### Screening crystals that contain manganese for a target density

Sought among 10 crystals that contain manganese: a density of 10.050 g/cm³, within 0.300 g/cm³. Candidates are calculated one at a time with SevenNet-l3i5 in SevenNet. The candidates with their known mean atomic mass:

\begin{tabular}{lrr}
\hline
candidate & structure & mean atomic mass (u) \\
\hline
Sr2MnCoO6 & Fm-3m & 39 \\
MnFeNi3Pt3 & P4mm & 109 \\
TiMnCo2 & Heusler & 55 \\
MnCu3 & Cu3Au type & 61 \\
Mn2SiO4 & spinel & 29 \\
MnAg2N2 & P-3m1 & 60 \\
NbMnP & Pnma & 60 \\
MnInPd2 & Heusler & 96 \\
MnIr & P4/mmm & 124 \\
TaMnFe4 & P-6m2 & 77 \\
\hline
\end{tabular}

The search is guided by earlier results for crystals that contain manganese: where the mean atomic mass is higher, the density is mostly higher as well.

For MnFeNi3Pt3, the first candidate, density is 13.705 g/cm³.

The result is too high, which points to a lower mean atomic mass. The next candidate is therefore TaMnFe4, with a mean atomic mass of 77 u, and it gives 10.211 g/cm³.

Close enough to 10.050 g/cm³, so this is the crystal sought.